Which of the crystals of 5 elements has the wanted bulk modulus

There are 15 crystals of 5 elements to choose from. We want one with a bulk modulus of 81 GPa, give or take 4 GPa. We calculate one candidate at a time with PBEsol in the unnamed code. We already have the mean nearest-neighbour distance for each candidate from earlier calculations. Here they are.

| candidate | structure | mean nearest-neighbour distance (Å) |
|---|---|---|
| Ag2H6SeSO10 | P1 | 1.36 |
| ZrHfSiGeO8 | I-4 | 1.79 |
| AlGaCuAgTe4 | I-4 | 2.59 |
| Mg2GeSnAsP3 | P1 | 2.42 |
| MnAlCdAgO4 | I-4 | 1.93 |
| Al3GaInBP6 | Cm | 2.25 |
| Ga4Cu2P2SeS3 | C2 | 2.31 |
| Ga4Cu2P2Se3S | C2 | 2.33 |
| BaSrHfPbO6 | P4_2/mmc | 2.24 |
| AlGa3GeSb2Te | Cm | 2.53 |
| Sr2Cu2SeSF2 | P4mm | 2.42 |
| Ba2Fe2H2Se2O | I4/mmm | 2.43 |
| ZnAg2GeTe2Se2 | P1 | 2.52 |
| BeCu2SiSeS3 | Cm | 2.18 |
| Li2AlInSeS3 | P1 | 2.34 |

I used a trend from earlier results for crystals of 5 elements. In these, a larger mean nearest-neighbour distance mostly comes with a lower bulk modulus.

1. We start with ZrHfSiGeO8. The result is 237 GPa.
2. The value is too high, so the next crystal needs a larger mean nearest-neighbour distance. We try AlGaCuAgTe4 (2.59 Å) and get 53 GPa.
3. A straight line through the last two results puts the target at a mean nearest-neighbour distance of about 2.47 Å. Of the crystals left, Ba2Fe2H2Se2O comes closest, at 2.43 Å. It gives 59 GPa.
4. From the last two results, a straight line suggests a mean nearest-neighbour distance near 1.84 Å. We take MnAlCdAgO4, whose mean nearest-neighbour distance is 1.93 Å. The result is 121 GPa.
5. A linear estimate from the last two results gives a mean nearest-neighbour distance of about 2.25 Å. Al3GaInBP6 is the closest of the remaining candidates, with 2.25 Å. It gives 88 GPa.
6. Fitting a straight line to the last two results, we expect the target at a mean nearest-neighbour distance of about 2.32 Å. The best match left is Ga4Cu2P2SeS3, with 2.31 Å. This gives 83 GPa.

This is within the tolerance of the target. So this is the crystal we were looking for.